Tuning the density of CoWP (Pnma) by biaxial strain in the (001) plane

We looked for the biaxial strain in the (001) plane at which CoWP (Pnma) has a density of 12.174 g/cm³, to within 0.030 g/cm³, using PBE in VASP 6.6.1. Runs were only possible at -1.5, 0, +1.5 and +3 %.

The first run, at 0 %, gave 12.409 g/cm³.

Because stretching a crystal usually lowers its density and the last result was too high, the next setting followed directly: +1.5 %. Its run gave 12.188 g/cm³.

That result met the target of 12.174 g/cm³, and no further runs were made.